# Looking among germanium-doped crystals that contain carbon for a set substitution energy

Which of 11 germanium-doped crystals that contain carbon has a substitution energy of 0.714 eV, to within 0.100 eV? The substitution energy is calculated with MACE-MPA-0 in MACE 0.3.16, one candidate at a time. The distance to the site's neighbours of every candidate is already known from earlier calculations. The values are these.

\begin{tabular}{lrrr}
\hline
candidate & crystal structure & defect & mean distance to neighbours (Å) \\
\hline
CaC2 & C2/m & Ge-doped, cell of 72 atoms & 1.76 \\
Ti2SnC & P6\_3/mmc & Ge-doped, +1.6\% biaxial strain in the (0001) plane, cell of 32 atoms & 3.05 \\
Ga2Mo2C & P6\_3/mmc & Ge-doped, cell of 40 atoms & 2.84 \\
Nb2GaC & P6\_3/mmc & Ge-doped, cell of 32 atoms & 3.00 \\
SiC & P6\_3mc & Ge-doped, cell of 32 atoms & 1.97 \\
Nb2AlC & P6\_3/mmc & Ge-doped, cell of 32 atoms & 2.98 \\
TiTa2C3 & P-3m1 & Ge-doped, cell of 24 atoms & 2.42 \\
Sc4C3 & I-43d & Ge-doped, cell of 28 atoms & 2.54 \\
SiCO4 & C222\_1 & Ge-doped, cell of 24 atoms & 1.77 \\
Si4SnC5 & P3m1 & Ge-doped, cell of 30 atoms & 2.01 \\
SiPbC2 & P-4m2 & Ge-doped, cell of 32 atoms & 2.01 \\
\hline
\end{tabular}

Earlier results suggest a rule for germanium-doped crystals that contain carbon. Those with a larger distance to the site's neighbours mostly show a lower substitution energy, and the next candidate is picked accordingly.

Ge-doped TiTa2C3 is calculated first and gives 4.077 eV. Above the target, so the search moves to a larger distance to the site's neighbours. Ge-doped Nb2GaC, with 3.00 Å, gives 0.072 eV. A straight line through the last two results puts the target at a distance to the site's neighbours of about 2.91 Å. Of those left, Ge-doped Nb2AlC comes nearest (2.98 Å) and gives 0.227 eV. Below the target, so the search moves to a smaller distance to the site's neighbours. Ge-doped Ga2Mo2C, with 2.84 Å, gives -0.009 eV. Against the rule of thumb, Ge-doped Ga2Mo2C ends up further from the target. Clearly distance to the site's neighbours is not the only factor. The search goes on. Since the value is too low, Ge-doped Sc4C3 is chosen for its smaller distance to the site's neighbours of 2.54 Å. Its result is 0.767 eV. This crystal is the one sought. The search is complete after five runs.